### A survey of crystals that contain vanadium in pursuit of a target mean nearest-neighbour distance

Which of 10 crystals that contain vanadium has a mean nearest-neighbour distance of 2.666 Å, within 0.020 Å? The mean nearest-neighbour distance is calculated with MACE-MPA-0 in MACE, one candidate at a time.

The table below gives the known mean atomic mass of every candidate.

| candidate | structure | mean atomic mass (u) |
|---|---|---|
| TaVO4 | I4_1md | 49 |
| VW | CsCl type | 117 |
| HfVAlC | P-3m1 | 67 |
| Ta2V2WC5 | R-3m | 71 |
| VTl3Se2S2 | Fmm2 | 111 |
| VW3Si8 | Cmmm | 69 |
| Zr3Hf2VN6 | C2 | 64 |
| Ta2V2C3N | Fmm2 | 64 |
| VPt | CsCl type | 123 |
| TiNbVN3 | P3m1 | 39 |

Earlier results for crystals that contain vanadium show that those with a higher mean atomic mass mostly also have a larger mean nearest-neighbour distance, and this guides the choice among the candidates.

The search starts with VTl3Se2S2, which gives 2.540 Å. Too low, then. Moving to a higher mean atomic mass leads to VPt (123 u), for which the calculation returns 2.694 Å. A linear estimate from the last two results gives a mean atomic mass of about 121 u. VW is nearest among those left. Its mean atomic mass is 117 u, and it gives 2.673 Å. With this value close to 2.666 Å, the search has found its crystal after three runs.